**Matching a required band gap among crystals that contain sulfur**

Here the task is to find, among 10 crystals that contain sulfur, a crystal with a band gap of 3.82 eV, within 0.09 eV. The band gap is calculated in GPAW 26.7.0 with HSE06@PBE, candidate by candidate. The geometries come from an earlier relaxation with r2SCAN. The mean atomic mass of each candidate is already known and is listed below.

| candidate | structure | mean atomic mass (u) |
|---|---|---|
| Cd2SeS | I2_12_12_1 | 84 |
| CsLiS | P6_3/mmc | 57 |
| KInS2 | I4/mcm | 55 |
| Cd6SeS5 | Cm | 76 |
| LiTaS3 | R3c | 57 |
| Cd3HgSe2S2 | Pmm2 | 95 |
| Mg2SeS | P3m1 | 40 |
| TaTl3S4 | I-43m | 115 |
| Pb8Te6SeS | P-1 | 158 |
| HgPb3S4 | P3m1 | 119 |

The choice of candidates rests on earlier results for crystals that contain sulfur: in these, a higher mean atomic mass usually comes with a smaller band gap.

The calculation for the first candidate, HgPb3S4, yields 1.43 eV.

To raise the value, a crystal with a lower mean atomic mass is needed. KInS2, with 55 u, gives 3.17 eV.

Too low a result calls for a lower mean atomic mass. The choice falls on Mg2SeS, whose mean atomic mass is 40 u, and it gives 3.76 eV.

The result agrees with 3.82 eV within the tolerance, which identifies this crystal as the one sought.